The aim is to find the biaxial strain in the (001) plane that gives CrCuP2S6 (C2) a band gap of 0.652 eV, to within 0.009 eV. Runs with LDA in CP2K settle the question. All calculations start from structures that had already been relaxed with rev-vdW-DF2. Runs are available only at the following settings: -3, -2, -1 and 0 %.

Starting at 0 %, the calculation gives 0.000 eV.

The search started at one end of the range of settings. That first value was too low, so the search has to head the other way. Trying -1 % gives 0.629 eV.

Going the same way a bit further, the run at -2 % gives 0.654 eV.

That is within the tolerance of the target, so the search ends after three runs in total.